We wish to identify which of 11 crystals that contain indium comes within 2.0 GPa of a bulk modulus of 66.3 GPa. Each candidate is calculated separately in MACE with MACE-MPA-0+D3(BJ). The following table gives the volume per atom for every candidate. These values were obtained in earlier calculations.

```
candidate            volume per atom (Å³)
AlGaIn8Sb10 (Cm)                    33.44
GaInP6O18 (P1)                      12.79
GaIn3Bi2As2 (P-4m2)                 31.66
Al3In2As4P (Imm2)                   24.34
GaIn5As3P3 (Pm)                     26.26
AlGaIn2Te4 (P3m1)                   32.60
Al3In3Sb2As2P2 (Cm)                 26.15
In3BiTe5Se (Cm)                     30.16
ScAl2InSe6 (Cm)                     23.68
YAl2Ga4InN8 (Cm)                    12.29
GaInCdSe4 (I-4)                     27.04
```

Within crystals that contain indium, earlier results show that the bulk modulus is mostly lower when the volume per atom is larger. This observation guides the choice that follows.

1. For the first run we choose YAl2Ga4InN8, and obtain 160.0 GPa.
2. The result exceeds the target. Following the rule of thumb, we move to a larger volume per atom and calculate In3BiTe5Se, whose volume per atom is 30.16 Å³. The result is 36.7 GPa.
3. A straight line through the last two results places the target at a volume per atom of about 25.87 Å³. Of the remaining candidates, Al3In3Sb2As2P2 comes nearest, with 26.15 Å³, and it gives 66.8 GPa.

Since the value lies within the tolerance, this is the crystal we set out to find. In total the search required three runs.